This section looks for a crystal among 11 crystals that contain magnesium whose Debye temperature is 618.21 K, within 20.00 K. Candidates are calculated one after another with PBEsol in the unnamed code.

From earlier calculations, the candidates have the following values of the mean nearest-neighbour distance.

<table>
<tr><th>candidate</th><th>mean nearest-neighbour distance (Å)</th></tr>
<tr><td>MgCdHg3Te5 (Imm2)</td><td>2.806</td></tr>
<tr><td>Ca3MgSe4 (Imm2)</td><td>2.770</td></tr>
<tr><td>Mg3Cd (Cu3Au type)</td><td>3.113</td></tr>
<tr><td>Ba3MgO (Pm-3m)</td><td>2.976</td></tr>
<tr><td>MgZn2O3 (P3m1)</td><td>1.970</td></tr>
<tr><td>NaMgP (P4/nmm)</td><td>2.691</td></tr>
<tr><td>Mg4BeCdTe6 (Cm)</td><td>2.639</td></tr>
<tr><td>MgSnO3 (R32)</td><td>2.045</td></tr>
<tr><td>YMgGe (P6_3/mmc)</td><td>2.831</td></tr>
<tr><td>MgPb2S3 (P-3m1)</td><td>2.796</td></tr>
<tr><td>Mg6TeSeO12 (R-3)</td><td>1.914</td></tr>
</table>

Earlier results for crystals that contain magnesium show that those with a larger mean nearest-neighbour distance mostly have a lower Debye temperature. This guides the choice of candidates. A first calculation for YMgGe yields a Debye temperature of 368.23 K. With the result too low, MgSnO3 follows, having a smaller mean nearest-neighbour distance of 2.045 Å. It gives 557.49 K. Since the value is below the target, a candidate with a smaller mean nearest-neighbour distance is chosen: Mg6TeSeO12, at 1.914 Å. Its result is 628.77 K. The search ends here, since this crystal meets the target of 618.21 K.